Tuning the volume per atom of Si2SnO6 (C2) through the biaxial strain in the (001) plane

To find the biaxial strain in the (001) plane at which Si2SnO6 (C2) attains a volume per atom of 14.999 Å³, within 0.040 Å³, we performed a series of rigid-ion Morse calculations with LAMMPS. Since runs are possible only at -1.5, -0.75, 0, +0.75 and +1.5 %, the answer is restricted to these values.

The search started from -0.75 %, which gives a value of 14.617 Å³. It is known that stretching a crystal usually gives it more volume. As the current result was too low, this pointed to +0.75 % as the next setting, and the run there gave 15.024 Å³. The result is thus within the tolerance, and the search concluded after two runs in total.